Out of 11 crystals that contain hafnium, which one comes to a band gap of 0.945 eV, within 0.100 eV? We check the candidates one after another with LDA in VASP.

Earlier calculations already give the mean nearest-neighbour distance of each candidate, as listed below.

| candidate | structure | mean nearest-neighbour distance (Å) |
|---|---|---|
| HfGeO4 | I-4m2 | 1.913 |
| Hf2NbCr2N5 | R3m | 2.115 |
| HfZn6W | P4/mmm | 2.687 |
| HfZnCu2Se4 | I-4 | 2.396 |
| Sr2HfRuO6 | P4/mbm | 2.095 |
| Hf2GeN4 | I-42d | 1.922 |
| BaHfAl2O6 | R32 | 1.972 |
| KLaHf2O6 | P4/mmm | 2.181 |
| Ba2HfSi2O8 | P4bm | 1.816 |
| MgHfBi2O6 | R3 | 2.085 |
| Hf3Ga2Cu4 | P-62m | 2.485 |

Among crystals that contain hafnium, a larger mean nearest-neighbour distance has mostly gone together with a smaller band gap in earlier results. That helps decide which candidate to try.

Ba2HfSi2O8 goes first, and its band gap comes out at 4.280 eV.

The result is above the target, so we turn to a crystal with a larger mean nearest-neighbour distance, namely HfZnCu2Se4 (2.396 Å), which gives 0.997 eV.

That settles it: this crystal is the one we were after.